## Looking among crystals of space group P4/mmm for one with the wanted bulk modulus

The question here is which of 9 crystals of space group P4/mmm has a bulk modulus of 155 GPa, within 6 GPa. The bulk modulus is calculated with PET-OMat-S+D3(BJ) in UPET, one candidate at a time.

We already have the volume per atom of each candidate from earlier calculations. I have listed them here:

| candidate | volume per atom (Å³) |
|---|---|
| YScN2 | 12.9 |
| CsNaPb2Cl6 | 37.0 |
| CsNaPb2Br6 | 42.4 |
| CsPbBrCl2 | 38.1 |
| BaZr2PbO6 | 14.7 |
| CsRbCa2I6 | 45.4 |
| SrCaH4 | 14.6 |
| CsRbSn2I6 | 47.4 |
| Sc2AlInN4 | 11.0 |

For crystals of space group P4/mmm, earlier results suggest that the volume per atom and the bulk modulus mostly move in opposite directions: a larger volume per atom tends to mean a lower bulk modulus. I chose the candidates with this in mind.

I started with CsNaPb2Br6, which gave 19 GPa.

Since the result is below the target, I moved to a smaller volume per atom and took BaZr2PbO6 (14.7 Å³), which gave 158 GPa.

That matches the target of 155 GPa within the tolerance, so this is the crystal I was looking for. It took two runs to find it.